This search looked for a crystal among 13 crystals that contain niobium whose longitudinal speed of sound was 4.7 km/s to within 0.2 km/s. Each candidate was calculated separately with GFN1-xTB in tblite. The following values of mean nearest-neighbour distance, one per candidate, came from earlier calculations.

```json
[
  {"candidate": "NbSi3C4", "structure": "P3m1", "mean nearest-neighbour distance (Å)": 1.94},
  {"candidate": "NbSi3C4", "structure": "P-4m2", "mean nearest-neighbour distance (Å)": 1.94},
  {"candidate": "NbSi5C6", "structure": "P3m1", "mean nearest-neighbour distance (Å)": 1.94},
  {"candidate": "NbW6", "structure": "C2/m", "mean nearest-neighbour distance (Å)": 2.77},
  {"candidate": "Nb7V", "structure": "I4/mmm", "mean nearest-neighbour distance (Å)": 2.83},
  {"candidate": "Nb5S4", "structure": "I4/m", "mean nearest-neighbour distance (Å)": 2.59},
  {"candidate": "TaNbW12", "structure": "Cmmm", "mean nearest-neighbour distance (Å)": 2.78},
  {"candidate": "NbSi3Ge2C2", "structure": "Cm", "mean nearest-neighbour distance (Å)": 2.10},
  {"candidate": "Nb2Mo2Se3S3", "structure": "Pm", "mean nearest-neighbour distance (Å)": 2.52},
  {"candidate": "NbSi3Ge3C", "structure": "R3m", "mean nearest-neighbour distance (Å)": 2.15},
  {"candidate": "Nb7Au", "structure": "Im-3m", "mean nearest-neighbour distance (Å)": 2.85},
  {"candidate": "Nb2Mo2SeS5", "structure": "Pm", "mean nearest-neighbour distance (Å)": 2.50},
  {"candidate": "TaNb6", "structure": "I4/mmm", "mean nearest-neighbour distance (Å)": 2.89}
]
```

Earlier results for crystals that contain niobium showed that those with a larger mean nearest-neighbour distance mostly had a lower longitudinal speed of sound. This guided the choice of candidates.

For the first candidate, TaNbW12, the calculated longitudinal speed of sound was 5.2 km/s. Since the last result exceeded the target, Nb7Au was tried next, as its mean nearest-neighbour distance of 2.85 Å was larger. It gave 4.4 km/s. A straight line through the last two results put the target at a mean nearest-neighbour distance of about 2.82 Å. Of the remaining candidates, Nb7V came nearest, with 2.83 Å, and it gave 4.6 km/s. This crystal was accepted as the one sought, which ended the search.